Which of 11 crystals that contain oxygen has a density of 5.69 g/cm³, within 0.10 g/cm³? The density is calculated with SevenNet-0 in SevenNet 0.13.0, one candidate at a time. Known mean atomic mass of each candidate:

| candidate | mean atomic mass (u) |
|---|---|
| AlGaO3 (I4/mcm) | 28.94 |
| CuScO2 (R-3m) | 35.12 |
| ZrHfGe2O6 (P4/mmm) | 51.10 |
| BaCaO4 (Cmmm) | 40.23 |
| KTi2BiO6 (Amm2) | 43.98 |
| SrLaAgTeO6 (F-43m) | 55.80 |
| LiGaW2O8 (P2/c) | 47.69 |
| VWO5 (Amm2) | 44.97 |
| GeSnS2O2 (Cmmm) | 47.91 |
| TaAlO4 (C2/c) | 45.32 |
| Ti2SiGeO8 (I-4m2) | 27.04 |

In earlier results for crystals that contain oxygen, mean atomic masses and densities mostly rise together, a higher mean atomic mass going with a higher density. This guides the choice. The first run, for LiGaW2O8, gives 7.01 g/cm³. The result is too high. BaCaO4, with the lower mean atomic mass of 40.23 u, follows and gives 4.41 g/cm³. Linear estimate from the last two results: mean atomic mass about 43.90 u. Closest remaining: KTi2BiO6 at 43.98 u, result 5.73 g/cm³. This crystal is therefore the answer, found after three runs.